Using VASP 6.6.1 with rev-vdW-DF2, we search for the biaxial strain in the (0001) plane at which the minimum direct gap of WSeS (P-6m2) comes to 0.810 eV within 0.010 eV. We can run calculations at -1, -0.5, 0, +0.5 and +1 %, and at no other settings.

A first calculation at 0 % yields 0.938 eV. This is too high, and a single run does not show which way to go, so a second run follows at -0.5 %. It gives 1.009 eV. A linear estimate through the two most recent results points to about +0.90 %. At +1 %, the nearest setting available, we get 0.804 eV. This is close enough to the target of 0.810 eV, within the tolerance, and the search ends after three runs.